Here the question was which of 14 crystals that contain germanium reaches a maximum zone-centre phonon frequency without LO shift of 246 cm⁻¹, to within 30 cm⁻¹. The candidates were done one after another with SevenNet-0 in SevenNet.

Here is the mean nearest-neighbour distance of each candidate, taken from earlier calculations:

| candidate | structure | mean nearest-neighbour distance (Å) |
|---|---|---|
| Ti2GeO6 | C222 | 1.783 |
| Zn2Ge2Pb | I4/mmm | 2.739 |
| CdCu2GeO4 | I4mm | 2.031 |
| ZrTi2Ge3O9 | P4/mmm | 2.081 |
| GeSnCO | R3m | 2.096 |
| Si4Ge3Sn3 | Imm2 | 2.489 |
| TiGe2SnO8 | Cmmm | 1.941 |
| VW3Si7Ge | Imm2 | 2.581 |
| NiPd2IrGe2 | P-4m2 | 2.450 |
| ZrSi3Ge2N8 | C2 | 1.780 |
| CoPt3Si3Ge | Pm | 2.394 |
| Si3GeO8 | C2/m | 1.788 |
| ZrGe2SnO8 | P2/m | 1.953 |
| LiYZn4Ge4 | P4mm | 2.607 |

Among crystals that contain germanium, a larger mean nearest-neighbour distance has mostly gone with a lower maximum zone-centre phonon frequency without LO shift in earlier results. I used that to guide the choice.

1. For the first run I took TiGe2SnO8, and the result is 767 cm⁻¹.
2. The result is above the target. I therefore moved to a crystal with a larger mean nearest-neighbour distance, namely VW3Si7Ge (2.581 Å), which gives 361 cm⁻¹.
3. That is too high, so the next candidate should have a larger mean nearest-neighbour distance: Zn2Ge2Pb, with a mean nearest-neighbour distance of 2.739 Å. It gives 154 cm⁻¹.
4. The last two results, joined by a straight line, reach the target at a mean nearest-neighbour distance near 2.669 Å. LiYZn4Ge4 is the nearest remaining candidate, at 2.607 Å, and comes out at 252 cm⁻¹.

This is close enough to the target of 246 cm⁻¹, so the search ends here, after four runs.